The 13 crystals that contain niobium considered here are calculated one at a time with PBEsol in the unnamed code, until one gives an elastic constant C33 of 490.92 GPa within 20.00 GPa. The table below lists the formation energy for each candidate, taken from earlier calculations.

| candidate | formation energy (eV/atom) |
|---|---|
| Nb2Ru (I4/mmm) | -0.1719 |
| Hf2NbCN2 (P-3m1) | -1.3786 |
| Nb4WMo5 (P4/mmm) | -0.1133 |
| Nb8In (I4/mmm) | 0.0053 |
| HfNbN2 (P6_3/mmc) | -1.5172 |
| Nb2RuMo (P4/mmm) | -0.2224 |
| ZrNb2CN2 (I4/mmm) | -1.1361 |
| NbAlCuAg (P4mm) | -0.1151 |
| NbAl5Ir2 (I4/mmm) | -0.6417 |
| NbMoSi (P3m1) | 0.0467 |
| HfTi2NbN4 (P-6m2) | -1.6770 |
| TiNb2GeC4 (P3m1) | 0.1430 |
| TiNbAl6 (P4/mmm) | -0.4183 |

Within crystals that contain niobium, earlier work shows that a lower elastic constant C33 is mostly found together with a higher formation energy, and candidates are chosen accordingly.

For TiNbAl6, the first candidate, the elastic constant C33 comes out at 256.66 GPa.

The value lies below the target, so Hf2NbCN2, whose formation energy of -1.3786 eV/atom is lower, is calculated next, giving 479.86 GPa.

As the value meets the target of 490.92 GPa within the tolerance, the search ends with this crystal.